## Searching films with (001) faces for a chosen ionisation energy

The question is which of 12 films with (001) faces has an ionisation energy of 5.1 eV, within 0.1 eV. We calculate the ionisation energy one candidate at a time, with LDA in SIESTA. For the structures themselves we relied on a previous relaxation with PBEsol.

Before choosing, we list the band gap of each candidate, which earlier calculations have already provided.

| candidate | crystal structure | film | band gap (eV) |
|---|---|---|---|
| WPbS4(001) | I4_1/a | 3.9 Å | 1.0 |
| Ta3N5(001) | Cmcm | 15.4 Å | 1.1 |
| HfPbO3(001) | Pnma | 11.6 Å | 2.1 |
| SrNiO2(001) | Cmcm | 7.4 Å | 0.1 |
| YNbO4(001) | P2/c | 10.5 Å | 3.5 |
| MgZnO2(001) | I4_1/amd | 4.3 Å | 1.5 |
| SiGe(001) | C2/c | 13.9 Å, H-capped | 1.0 |
| PbTe(001) | rock salt | 12.9 Å | 1.0 |
| TaInO4(001) | P2/c | 10.3 Å | 2.6 |
| SiGeO4(001) | P-42_1m | 16.7 Å | 0.8 |
| HfSO(001) | P2_13 | 8.4 Å | 2.0 |
| SiO2(001) | P4_12_12 | 8.8 Å | 3.7 |

Among films with (001) faces, a larger band gap has mostly gone with a higher ionisation energy in earlier results. We use this to decide which candidate to try.

First we calculate YNbO4(001) and obtain 7.4 eV. We are above the target, so we move to a smaller band gap and take MgZnO2(001) (1.5 eV). The result is 4.9 eV. Treating the last two results as lying on a straight line, we expect the target near a band gap of 1.7 eV. We take HfSO(001), whose band gap of 2.0 eV is closest, and get 5.2 eV. So this is the crystal in question, and no further candidates need to be checked.